**Among antimony-doped crystals: a crystal with a target change in volume per atom**

The search is among 16 antimony-doped crystals. The target is a change in volume per atom of 1.95 %, within 0.09 %. Calculations are made singly, with LDA in GPAW.

Earlier work provides distance to the site's neighbours for each candidate, as listed in the following table.

```
candidate   crystal structure                      defect  mean distance to neighbours (Å)
Al6As5P                    Cm  Sb-doped, cell of 24 atoms                           2.5635
Si7Ge                   P-43m  Sb-doped, cell of 32 atoms                           2.5505
RuGe                    P2_13  Sb-doped, cell of 32 atoms                           2.8218
GaCuTeSe           I2_12_12_1  Sb-doped, cell of 32 atoms                           2.5156
ZnS                       R3m  Sb-doped, cell of 24 atoms                           2.4948
Ti4GeC3                 P-43m  Sb-doped, cell of 32 atoms                           2.5295
Ge7Sn                    P3m1  Sb-doped, cell of 32 atoms                           2.6441
SiGe2                  Pmn2_1  Sb-doped, cell of 24 atoms                           2.5995
Si3Ge3N8                   R3  Sb-doped, cell of 28 atoms                           2.0299
Ge2SnTe2Se               P3m1  Sb-doped, cell of 24 atoms                           3.0374
Cd2TeSe                  P3m1  Sb-doped, cell of 36 atoms                           2.6875
Si5Ge4Sn3                P3m1  Sb-doped, cell of 36 atoms                           2.6210
Ge3C                      R3m  Sb-doped, cell of 28 atoms                           2.4658
SiGe                 wurtzite  Sb-doped, cell of 36 atoms                           2.6050
SiGe9                     R3m  Sb-doped, cell of 30 atoms                           2.6175
SiGe4Sn3                P-43m  Sb-doped, cell of 32 atoms                           2.6487
```

For antimony-doped crystals, earlier results indicate that a larger distance to the site's neighbours mostly goes with a smaller change in volume per atom. The candidates are chosen with this in mind.

The first choice is Sb-doped Cd2TeSe, with a result of -0.30 %. The value is too low. The next candidate, Sb-doped Si3Ge3N8, has a smaller distance to the site's neighbours (2.0299 Å). For it, 3.00 % is obtained. This is too high. So a crystal with a larger distance to the site's neighbours is taken next: Sb-doped Ge3C, with 2.4658 Å. It gives 1.95 %. This crystal is accordingly the one looked for, and no further crystals are examined.